I looked for the pressure at which the band gap of Al2CO (P-6m2) comes to 3.59 eV, within 0.02 eV, using G0W0@PBE in VASP 6.6.1. The crystal structures had been relaxed with PBEsol before these calculations. The setup allows runs at 0, 3, 6 and 9 GPa and at no other settings.

I started at 3 GPa, which gives 3.38 eV.

That is too low, and one run does not show which way to go, so the second run is at 6 GPa. It gives 3.48 eV.

A straight line through the last two runs reaches the target at about 9.3 GPa. The nearest available setting is 9 GPa, which gives 3.58 eV.

That is within the tolerance of the target, so the search ends here.